## Locating a given volume per atom among crystals of space group Imm2

To identify which of 10 crystals of space group Imm2 had a volume per atom of 13.5 Å³ within 0.8 Å³, the candidates were calculated individually with PET-MAD-S 1.6 in UPET. Values of the mean atomic mass, already known for every candidate, are given in the table below.

```
candidate     mean atomic mass (u)
Zn3Cd4Te7                   109.93
Hg2SnTeSe2                  134.24
GeSn5Pb4                    149.50
In2Sb2Te3Se3                109.29
B3SbP2                       36.02
LiInCuS3                     46.91
Zr3Hf3N8                     65.80
Ga3Sb2P                      80.61
ZrSi4C5                      26.36
Cd5SeS4                      76.93
```

In earlier results for crystals of space group Imm2, crystals whose mean atomic mass was higher mostly also had a larger volume per atom. Candidates were chosen with this in mind.

The search began with Ga3Sb2P, which gave a volume per atom of 25.7 Å³. The value lay above the target, so the search moved to a lower mean atomic mass. For ZrSi4C5, with 26.36 u, the calculation gave 11.4 Å³. By a linear estimate from the two latest results, the target corresponds to a mean atomic mass of about 34.33 u. The closest remaining candidate, B3SbP2 at 36.02 u, yielded 13.5 Å³. This result identified the crystal that had been sought, after three runs.